Which of 12 crystals of four elements has a transverse speed of sound of 1.579 km/s, within 0.090 km/s? The transverse speed of sound is calculated with PBEsol in VASP 6.6.1, one candidate at a time. From earlier calculations, the volume per atom is known for each candidate. The values are:

```
candidate	structure	volume per atom (Å³)
Ga2InAsN2	P3m1	16.24
Mg4TeSeS2	P3m1	25.87
SrLi2GeS4	I-42m	20.41
MgAl4HgO8	F-43m	10.24
Nb2WCN2	P-6m2	10.62
Cd3HgSe2S2	P3m1	26.67
SrCa2AsN	P4/mmm	22.58
Ti4Pt4SiGe3	P-43m	17.10
AlSnBrN2	I-4m2	15.48
NaScTi2O6	Fm-3m	11.00
GaIn3SbP3	Amm2	26.09
CsZn4AsP2	P4/mmm	21.41
```

Earlier results for crystals of four elements show that those with a larger volume per atom mostly have a lower transverse speed of sound. This guides the choice of candidates.

1. For Ga2InAsN2, the first candidate, the transverse speed of sound is 2.741 km/s.
2. Too high. A crystal with a larger volume per atom is chosen, SrCa2AsN (22.58 Å³), and gives 3.634 km/s.
3. Contrary to the rule of thumb, SrCa2AsN lies further from the target. Factors other than the volume per atom play a part. The search goes on. Since the value is above the target, the search moves to a larger volume per atom. Cd3HgSe2S2, at 26.67 Å³, yields 1.640 km/s.

This crystal is the one sought, and the search stops after three runs.